# Thickness of a film with (11-20) faces and the band gap of CdS (wurtzite)

For CdS (wurtzite), the thickness of a film with (11-20) faces is varied until the band gap lies within 0.020 eV of 1.965 eV. The band gap at each setting is calculated with PBE in PySCF 2.15.1. Lattice parameters and atomic positions were fixed at the values from a PBEsol relaxation. Runs are available only at 6.2, 8.3, 10.3 and 12.4 Å.

At 12.4 Å, the starting point, the result is 1.734 eV. The first result, obtained at the outermost setting, is under the target. All remaining settings therefore lie in one direction, and the next run, with 8.3 Å, gives 1.975 eV. This meets the target of 1.965 eV within the allowed deviation. No further runs are needed.